**Choosing among crystals that contain selenium by effective hole mass**

Using FLEUR with WC, we calculate the effective hole mass of 9 crystals that contain selenium, one at a time, looking for a value of 0.122 mₑ within 0.020 mₑ. The geometries come from an earlier relaxation with PBEsol.

Earlier calculations have already provided the band gap for all the candidates, which are listed here.

| candidate | structure | band gap (eV) |
|---|---|---|
| MgZnSe2 | P3m1 | 1.5 |
| BeSe | zinc blende | 2.5 |
| NaLaSe2 | R-3m | 2.1 |
| NbCu3Se4 | P-43m | 1.3 |
| SrPb3Se2S2 | R-3m | 0.7 |
| Cd2TeSe | P-4m2 | 0.4 |
| NaLi7Se4 | P-43m | 2.9 |
| MgZn2Se3 | P3m1 | 1.4 |
| KYSe2 | R-3m | 1.8 |

For crystals that contain selenium, previous calculations suggest that the band gap and the effective hole mass tend to rise together. We choose the next candidate on that basis. The first candidate is MgZn2Se3, whose effective hole mass comes out at 0.277 mₑ. Since the value is too high, we try SrPb3Se2S2, whose band gap is smaller at 0.7 eV. The result is 0.198 mₑ. The result is above the target, so we move to a crystal with a smaller band gap. We choose Cd2TeSe (0.4 eV), which gives 0.113 mₑ. As this falls within the tolerance, the search ends with this crystal, after three runs in total.